Screening films with (010) faces for ionisation energy

The task is to find a crystal with an ionisation energy of 3.83 eV, within 0.09 eV, among 12 films with (010) faces. The ionisation energy of each candidate is computed separately with r2SCAN in VASP 6.6.1. The geometries used here come from an earlier relaxation with PBEsol.

The table lists the band gap of every candidate, taken from earlier calculations.

| candidate | crystal structure | film | band gap (eV) |
|---|---|---|---|
| LaYO3(010) | P2_1/m | 5.6 Å | 2.972 |
| CdAs(010) | Pbca | 7.8 Å | 0.910 |
| Ge3TeSeS(010) | Cm | 7.9 Å | 0.919 |
| MgCd3S4(010) | P2_1/m | 3.8 Å | 1.604 |
| ZnGeN2(010) | P2_1/c | 9.6 Å | 1.806 |
| LaCO(010) | C2/m | 4.0 Å | 3.963 |
| K2PdO2(010) | Immm | 7.9 Å | 0.298 |
| ZrHfO4(010) | – | 10 Å, O at the surface | 3.891 |
| Al3GaSb3P(010) | Cm | 10.6 Å | 0.748 |
| Ge3Sn(010) | P2_1/m | 8.2 Å, H-capped | 1.386 |
| Ge2SnTe2Se(010) | Cm | 4.2 Å | 0.665 |
| LaY2ScO6(010) | – | 8 Å, Sc at the surface | 3.295 |

The choice is guided by a trend seen in earlier results for films with (010) faces: a larger band gap mostly comes with a higher ionisation energy.

A first calculation, for K2PdO2(010), yields an ionisation energy of 2.19 eV. The result is below target, so a larger band gap is called for. ZnGeN2(010) has 1.806 eV and comes out at 6.04 eV. A linear estimate based on the last two runs points to a band gap of about 0.940 eV. Ge3TeSeS(010), at 0.919 eV, is the nearest remaining choice and gives 4.95 eV. The value exceeds the target, so the choice moves to a smaller band gap. Ge2SnTe2Se(010) (0.665 eV) gives 4.59 eV. After four runs, the interval for band gap has narrowed to 0.298 eV to 0.665 eV. This follows from the results and from the rule used to choose each candidate. Since no untried candidate lies in the interval, no further run is made. The closest value found was 4.59 eV, obtained for Ge2SnTe2Se(010).